# Finding the biaxial strain in the (001) plane that gives CsPbF3 (cubic perovskite) a target density

This brief looks for the biaxial strain in the (001) plane at which CsPbF3 (cubic perovskite) has a density of 5.77 g/cm³, to within 0.01 g/cm³. The calculations use PET-OMAD-S and are run with UPET 0.3.1. For reference, the available settings are -1.5, -0.75, 0, +0.75 and +1.5 %, and no others.

The first run, at 0 %, gives 5.91 g/cm³. It is known that stretching a crystal usually lowers its density. With the current value too high, the next setting to try is +1.5 %, which yields 5.77 g/cm³. The result meets the target within the tolerance, which ends the search after two runs.